From a set of 11 crystals of space group P4/mmm, a crystal with a density of 6.0 g/cm³ is sought, with a tolerance of 0.3 g/cm³. The density is computed for one candidate at a time using MACE-MPA-0 in MACE 0.3.16. The table below gives the known mean atomic mass of every candidate.

```
candidate  mean atomic mass (u)
ZnPt6Sn                  169.32
TaAlCo2                   81.45
Ta4WMo5                  138.74
SrAgO2                    56.87
Ti2AlCo                   45.41
Ga6AgPd                   79.08
WTeO6                     50.93
LaTi2CuO6                 39.42
GaAuTeSe                 118.32
TiCo2Ag                   68.40
YGa5Co                    70.92
```

The selection of candidates is guided by earlier results for crystals of space group P4/mmm, in which a higher mean atomic mass mostly goes with a higher density. The first calculation is carried out for ZnPt6Sn and yields a density of 17.7 g/cm³. As the result is too high, a candidate with a lower mean atomic mass is taken next. For Ti2AlCo (45.41 u), the calculation gives 5.2 g/cm³. The straight line through the two latest results reaches the target at a mean atomic mass near 53.34 u. WTeO6, whose mean atomic mass of 50.93 u is the closest among those left, gives 6.0 g/cm³. The value agrees with the target of 6.0 g/cm³ within the tolerance, so this crystal is the one being looked for.